Which share of Ge replaced by Pb gives GeTe (R3m) the desired density

We seek the share of Ge replaced by Pb that brings the density of GeTe (R3m) to 6.62 g/cm³. The tolerance is 0.09 g/cm³. Calculations use HSE06 in VASP. Calculations are available only at 0, 25, 50, 75 and 100 %.

We start at 75 %. This gives 7.39 g/cm³. This is too high. One run does not show which way to go. A second run at 50 % gives 6.85 g/cm³.

The last step went the right way but not far enough. The next run, at 25 %, gives 6.38 g/cm³. Between the neighbouring settings 25 % and 50 %, the result passes through the target of 6.62 g/cm³. Neither setting is within the tolerance. The nearest result is 6.85 g/cm³ at 50 %. By linear interpolation, the target would be reached at about 38 %.